For Ti3NbSi4 (Pmmm), which biaxial strain in the (100) plane gives a density of 4.94 g/cm³? Within 0.01 g/cm³ is close enough. Calculations with PET-MAD-S 1.6 in UPET will tell. The available settings are -1.5, -0.75, 0, +0.75 and +1.5 %. No others can be run.

A first calculation at 0 % gives 4.90 g/cm³. So far the value is too low. Since stretching a crystal usually lowers its density, the search moves to −1.5 %. The result is 4.98 g/cm³. A linear estimate from the last two points puts the target near −0.75 %. We run at −0.75 %, the closest setting on offer, and get 4.94 g/cm³. The target is met, so the search finishes.